For CdCl2 (R-3m), we look for the biaxial strain in the (0001) plane that gives a mean nearest-neighbour distance of 2.6828 Å (within 0.0020 Å). Calculations with PBE+D4 in CP2K 2026.2 will tell us. We can only run the calculation at a fixed set of settings. These are 0, +1.5, +3 and +4.5 %.

Run one, at 0 %, gives 2.6587 Å.

We are too low at the moment. Recall that stretching a crystal usually moves its atoms apart. This points us to +3 %, which gives 2.6831 Å.

That is within the tolerance, so the search ends.

Between the runs, interpolation places exactly 2.6828 Å near +2.96 %.